This page records a search for the shear strain between [001] and [010] that brings the band gap of PbZrO3 (Amm2) to 2.62 eV (tolerance 0.01 eV), using PBE in ABINIT 10.8.3. Runs are possible at 0, +1.12, +2.25 and +3.38 % and at no other settings.

First run: 0 %, result 2.69 eV. The next run uses +2.25 % and gives 2.62 eV. I chose it because the first run, made at the extreme setting, gave a result that was too high, so only settings on one side were left. That is within the tolerance, so the search ends here.